For ZnAl6SnN8 (Pm) we ask which strain along [010] under uniaxial stress gives a minimum direct gap of 3.53 eV within 0.01 eV. The answer comes from a series of HSE06@PBE calculations carried out in GPAW. The structures used here had already been relaxed with another method, PBE. Our choice is restricted to -4.5, -3, -1.5 and 0 %, because these are the only settings at which a run can be done.

Our first calculation is at 0 %. It gives 3.60 eV. The first run used a setting at one end of the range, and its value came out too high. That leaves only settings on one side, so the next run uses -3 %, which gives 3.46 eV. A straight line through the last two runs reaches the target at about -1.5 %. The nearest setting available is -1.5 %, and it gives 3.54 eV. This matches the target of 3.53 eV within the tolerance, so the search stops after three runs.